Adjusting biaxial strain in the (0001) plane to reach a target in-plane stress in MgZn3O4 (P3m1)

Using PBE in VASP, runs on MgZn3O4 (P3m1) are made at several values of biaxial strain in the (0001) plane until the in-plane stress comes to 3.1 GPa, within 0.6 GPa. Calculations could be carried out only at the following settings: -3, -1.5, +1.5 and +3 %.

A first calculation was made at -1.5 %. It gave -3.3 GPa. Given that more stretching needs more tensile stress, a value that is too low indicates on which side the next setting should lie. Accordingly, +3 % was chosen and gave 5.5 GPa. The last two results, joined by a straight line, indicate roughly +1.8 %. At +1.5 %, the closest setting, the result was 3.0 GPa. This result falls within the accepted tolerance around the target of 3.1 GPa. No further setting was tested.